The question here is what shear strain between [110] and [001] brings the maximum zone-centre phonon frequency without LO shift of CoSi2 (fluorite) to 354.00 cm⁻¹, within 0.90 cm⁻¹. Runs with r2SCAN in the unnamed code are used to find it. The data set contains runs for 0, +2.25, +4.5 and +6.75 %, and for no other settings.

The first setting tried is 0 %, and the result is 347.56 cm⁻¹. The first run used a setting at one end of the available range, and its value came out too low. Only settings on one side of it remain, so the next run uses +2.25 %. It gives 354.21 cm⁻¹. The result is within the tolerance, so the search stops here.